We search 15 crystals that contain zirconium for a crystal whose bulk modulus is 239.51 GPa to within 8.00 GPa. Each candidate is calculated separately with PET-OMat-S, using UPET.

Earlier calculations provide the volume per atom of all candidates, listed here.

```
candidate      structure  volume per atom (Å³)
ZrVC2               C2/m                 11.01
Mg2ZrVS6              R3                 19.96
Zr2HfN3             Cmmm                 11.97
ZrRuSi2           Pmn2_1                 15.33
Zr2MoN3            P-3m1                 11.43
ZrHfSiC           P4/mmm                 16.13
ZrHfSn2O8             Pm                 19.07
Zr2TiTaN4         P4/mmm                 11.21
ZrTiSiGe              Pm                 16.99
Zr3VRuMoSi3           Pm                 16.43
Zr2Ni2IrRuSi4       C222                 14.74
Y2ZrHf2Ti3          Fmm2                 22.86
ZrWN2               Pmm2                 11.21
ZrHfZn6             I4mm                 16.64
ZrHfC2            P4/mmm                 12.79
```

We can use a trend from earlier results for crystals that contain zirconium: those with a larger volume per atom mostly show a lower bulk modulus.

The first candidate is Zr2TiTaN4, and its bulk modulus comes out as 266.69 GPa. The result is too high. Going to a larger volume per atom leads us to ZrHfC2 (volume per atom 12.79 Å³), with a result of 228.80 GPa. A linear estimate from the last two results places the target near a volume per atom of 12.34 Å³. The nearest remaining candidate is Zr2HfN3 (11.97 Å³), which yields 244.16 GPa. That is within the tolerance, so the search ends with this crystal.